# The strain normal to the plane of Al2AsP (R3m) as a function of biaxial strain in the (0001) plane

The question is at which biaxial strain in the (0001) plane the strain normal to the plane of Al2AsP (R3m) reaches -0.55 %, within 0.06 %. Calculations with PBEsol in VASP 6.6.1 answer it. Calculations are available only at -1, -0.5, +0.5 and +1 %, so the answer must be chosen from these settings.

The first run, at -1 %, gives 0.56 %.
Because a crystal that is stretched in a plane usually gets thinner across it, a value that is too high calls for a move to +0.5 %. That setting gives -0.27 %.
A linear estimate places the target at about +1.01 %. At +1 %, the nearest available setting, the result is -0.54 %.
This agrees with the target of -0.55 % within the tolerance, so the search ends after three runs.